# Biaxial strain in the (100) plane and the volume per atom of TaNbAsP (Imm2)

This part of the data set records a search for the biaxial strain in the (100) plane that brings the volume per atom of TaNbAsP (Imm2) to 17.07 Å³, to within 0.01 Å³, using calculations with SevenNet-0 in SevenNet 0.13.0. Calculations in this data set can be run only at -0.5, 0, +0.5 and +1 %, and no intermediate settings are available.

The first run, at 0 %, gives 17.00 Å³.

The value so far was too low, and since stretching a crystal usually gives it more volume, the search moved to +0.5 %, which gave 17.08 Å³. With this the search was complete, since the result is within the tolerance.